This search sought the share of Se replaced by S giving MgSe (wurtzite) a distance to the site's neighbours of 2.456 Å, within 0.001 Å. All runs used SevenNet-l3i5+D3(BJ) with SevenNet. Runs were possible only at 0, 2.78, 4.17 and 6.25 %.

At 4.17 %, the first run gave 2.458 Å. Since the result was too high and the direction was not yet known, a run at 0 % was added. It returned 2.563 Å. The value went the wrong way. The run at 6.25 %, on the other side, gave 2.456 Å. As this lay within the tolerance, the search stopped here, having used three runs.